For LaCu5 (P6/mmm), the question is which share of Cu replaced by Pt gives a lattice parameter a of 5.4171 Å, within 0.0100 Å. Calculations with r2SCAN, run in VASP, are used to answer it. The data set covers the settings 0, 40, 80 and 100 % and no others.

We begin at 40 %, where the calculation gives 5.2446 Å. Too low so far. A second point is needed to see the direction, and the run at 0 % gives 5.1454 Å.

The last step went the wrong way, so the next run is on the other side, at 80 %. It gives 5.2596 Å. The direction was right but the step too short. A run further on, at 100 %, gives 5.4214 Å. This meets the target within the tolerance, and the search stops after four runs.